Matching a set minimum direct gap within crystals that contain silicon

Question: which of 10 crystals that contain silicon has a minimum direct gap of 5.417 eV, within 0.200 eV? We calculate the minimum direct gap with LDA in VASP 6.6.1, one candidate at a time.

The table lists the mean nearest-neighbour distance of every candidate, taken from earlier calculations.

<table>
<tr><th>candidate</th><th>structure</th><th>mean nearest-neighbour distance (Å)</th></tr>
<tr><td>SiO2</td><td>P4_12_12</td><td>1.613</td></tr>
<tr><td>SiO2</td><td>Cmcm</td><td>1.603</td></tr>
<tr><td>Zn4Si3GeSb8</td><td>P-4</td><td>2.586</td></tr>
<tr><td>Si3SnO8</td><td>C2/m</td><td>1.798</td></tr>
<tr><td>TaAlSi2O8</td><td>I-4m2</td><td>1.677</td></tr>
<tr><td>YNbSiGeS8</td><td>I-4m2</td><td>2.241</td></tr>
<tr><td>SiGe</td><td>P2_1</td><td>2.402</td></tr>
<tr><td>OsSi</td><td>P2_13</td><td>2.372</td></tr>
<tr><td>HfSiC2</td><td>R3m</td><td>1.954</td></tr>
<tr><td>Lu2Si3O9</td><td>P6_3/mcm</td><td>1.709</td></tr>
</table>

Earlier results for crystals that contain silicon show that those with a larger mean nearest-neighbour distance mostly have a smaller minimum direct gap. That guides the choice here. We start with Zn4Si3GeSb8, which gives 0.260 eV. The result is below the target, so we move to a smaller mean nearest-neighbour distance. Lu2Si3O9 has 1.709 Å and gives 4.545 eV. The value falls short. A smaller mean nearest-neighbour distance should help, so SiO2 (Cmcm), at 1.603 Å. It gives 5.405 eV. That matches the target of 5.417 eV, so this crystal is the one, found after three runs.